This record asks which of 15 crystals of space group P4/mmm has a net spin moment per atom of 1.36 μB, to within 0.08 μB. The net spin moment per atom is calculated for one candidate at a time with PBEsol in Quantum ESPRESSO. Previous calculations supply the density of states near the Fermi level of each candidate, shown in the table that follows.

\begin{tabular}{lr}
\hline
candidate & DOS within 0.2 eV of the Fermi level (states/eV per atom) \\
\hline
Mn3FeNi4 & 0.753 \\
Ca2TiVO6 & 0.255 \\
RuSnPb2O6 & 0.350 \\
Ca2MnNiO6 & 0.654 \\
Fe2CoNi5 & 0.623 \\
Mn2GaRh & 0.678 \\
BaMn2SnO6 & 0.220 \\
Mn2ZnAl & 0.686 \\
La2ZrCoO6 & 0.177 \\
Fe3Pd4Pt & 0.764 \\
Na2HfVO4 & 0.302 \\
FeCo6Pt & 1.096 \\
Fe3Co2Pd & 0.652 \\
Fe5Co4Ni & 0.906 \\
MgTi & 1.061 \\
\hline
\end{tabular}

Among crystals of space group P4/mmm, a higher density of states near the Fermi level has mostly gone with a larger net spin moment per atom in earlier results. The search used this as a guide.

First candidate: RuSnPb2O6, 0.12 μB. The value is below the target, so Fe3Pd4Pt is chosen for its higher density of states near the Fermi level of 0.764 states/eV per atom. Its result is 1.37 μB. The search ends with this crystal, whose result is within the tolerance.